How the minimum direct gap of LiYO2 (P2_1/c) depends on thickness of a film with (010) faces

We want the thickness of a film with (010) faces at which LiYO2 (P2_1/c) has a minimum direct gap of 3.086 eV, give or take 0.004 eV. I used PBE in CP2K 2026.2 to find it. The crystal structures had been relaxed beforehand with PBEsol, a different method from the one used here. The settings available to me are 6.1, 9.1, 12.2 and 15.2 Å, and nothing in between.

I started at 9.1 Å. That gives 3.039 eV. That is too low. One run doesn't show which way to go, so I made a second one at 12.2 Å. It gives 3.073 eV.

The change went the right way but fell short. Going on to 15.2 Å gives 3.084 eV. That result meets the target within the tolerance. No further runs are needed.